**Finding the biaxial strain in the (001) plane at which HfSi4GeN8 (I-4) reaches a target volume per atom**

For HfSi4GeN8 (I-4), the biaxial strain in the (001) plane is sought at which the volume per atom comes to 10.75 Å³, with a tolerance of 0.01 Å³. Each run is a PBE calculation in VASP. Calculations are available only at -4.5, -3, -1.5 and 0 %.

The first run, at 0 %, gives 10.93 Å³.

So far the value is too high. It is known that stretching a crystal usually gives it more volume. The next run accordingly used -1.5 % and obtained 10.85 Å³.

A linear estimate from the last two runs places the target near -3.4 %. The closest setting that can be used is -3 %, and it yields 10.75 Å³.

This satisfies the tolerance around the target 10.75 Å³, and the search concludes after three runs.